Out of 10 crystals of space group Cm that contain nitrogen, we look for a crystal whose band gap comes to 4.7 eV, allowing 0.1 eV. Its band gap is computed candidate by candidate with PBE in CP2K. The structures used here were not relaxed with the same method but had been relaxed beforehand with PBEsol. The following table gives the known mean atomic mass of each candidate.

| candidate | mean atomic mass (u) |
|---|---|
| AlGa3Sb2N2 | 63.5 |
| Sc5AlN6 | 28.0 |
| YScInN3 | 48.5 |
| Sc3Ga2InN6 | 39.4 |
| AlIn5N6 | 57.1 |
| Ta5NbN3 | 115.5 |
| Cr2WMo5N8 | 55.0 |
| Y3Al2GaIn2N8 | 45.8 |
| NaLiSi4N6 | 18.9 |
| ScGa5N6 | 39.8 |

Since earlier results for crystals of space group Cm that contain nitrogen show that a higher mean atomic mass mostly goes with a smaller band gap, the mean atomic mass of each candidate serves as a guide in choosing which one to try. The first candidate is ScGa5N6, and its band gap comes out as 2.1 eV. That result is too low, so a crystal with a lower mean atomic mass comes next: NaLiSi4N6, whose mean atomic mass is 18.9 u. It gives 4.7 eV. This crystal is therefore the one the search was looking for.